Which of these 12 crystals that contain titanium has a formation energy of -1.81 eV/atom, within 0.06 eV/atom? We find out by running PBEsol in VASP 6.6.1 on one candidate at a time. From earlier calculations we already have the mean nearest-neighbour distance of each candidate, and we put them in a table.

| candidate | mean nearest-neighbour distance (Å) |
|---|---|
| Ti3NbAl6Ni2 (P2/m) | 2.557 |
| TiIr2WO8 (Cmm2) | 1.928 |
| Ti6InSn (Pm-3) | 2.660 |
| TiNiGe2 (Pmn2_1) | 2.443 |
| ZrTi2VGe4 (Pmmm) | 2.599 |
| TiSiN (I4_1md) | 1.948 |
| ZrTiGe2O8 (C222) | 1.919 |
| TiNbC2 (R-3m) | 2.179 |
| TiTaAlC (P-6m2) | 2.299 |
| CsRbTiI3Br3 (C2) | 2.869 |
| ZrTiFe2Pb2Bi2O12 (C2) | 1.992 |
| Ti4V4CN7 (Amm2) | 2.047 |

Among crystals that contain titanium, a larger mean nearest-neighbour distance mostly goes with a higher formation energy, judging by earlier results. That guides our choice here.

1. We begin with Ti3NbAl6Ni2 and get -0.45 eV/atom.
2. That is too high, so we pick a crystal with a smaller mean nearest-neighbour distance: TiIr2WO8, at 1.928 Å, which gives -1.77 eV/atom.

This crystal fits -1.81 eV/atom, and the search ends here after two runs.